## Which of the crystals of space group Pm-3m has the transverse speed of sound we want

So we have 11 crystals of space group Pm-3m to pick from. Target transverse speed of sound: 1.46 km/s, tolerance 0.06 km/s. Calculations are PBEsol in VASP, one crystal at a time. The table lists the mean atomic mass for each candidate. We have those numbers already.

| candidate | mean atomic mass (u) |
|---|---|
| Li3AgF4 | 26 |
| K4ICl3 | 49 |
| Sn3PbTe4 | 134 |
| Na4ICl3 | 41 |
| Rb4ICl3 | 72 |
| Sr3SnO | 80 |
| CdPb3Te4 | 156 |
| MgCu3O4 | 35 |
| BaSr3O4 | 58 |
| Mg8GeSn3 | 52 |
| Cs4Cl3F | 82 |

Earlier results on crystals of space group Pm-3m tell us something. Mean atomic masses and transverse speeds of sound mostly move in opposite directions there. A higher mean atomic mass points to a lower transverse speed of sound. That guides the search. Start with Na4ICl3. It comes out at 2.16 km/s. Above target. Next is Cs4Cl3F, whose mean atomic mass is higher, at 82 u. We get 1.43 km/s. So this is the crystal we were looking for.